## A crystal with the chosen minimum direct gap among crystals that contain indium

The question is which of 13 crystals that contain indium has a minimum direct gap of 4.195 eV, within 0.090 eV. The minimum direct gap is calculated for one candidate at a time with r2SCAN+rVV10 in VASP. The crystal structures had been relaxed with PBEsol before these calculations. The following table gives the known mean atomic mass for every candidate.

| candidate | structure | mean atomic mass (u) |
|---|---|---|
| CaIn2Te4 | I-4 | 111.45 |
| LiInSe2 | I-42d | 69.93 |
| YScInN3 | Imm2 | 48.45 |
| ScAlInN3 | Imm2 | 38.13 |
| Al3Ga2InP6 | Cm | 43.42 |
| ScInSi2O7 | C2 | 29.81 |
| Ga3InN4 | Cm | 47.50 |
| ScAlInN3 | P3m1 | 38.13 |
| In4N3Cl3 | Cm | 60.77 |
| Ga3InP4 | R3m | 55.99 |
| GaInN2 | P3m1 | 53.14 |
| AlGaIn2N4 | Pm | 47.80 |
| InSb | zinc blende | 118.29 |

For crystals that contain indium, those whose mean atomic mass is higher have mostly had a minimum direct gap that is smaller, according to earlier results. That guides which candidate comes next.

The calculation for Al3Ga2InP6, the first candidate, gives 2.135 eV.

Too low, so I pick ScInSi2O7, whose mean atomic mass is lower at 29.81 u. Its result is 4.240 eV.

With this, the crystal that meets the target of 4.195 eV is found, and the search ends.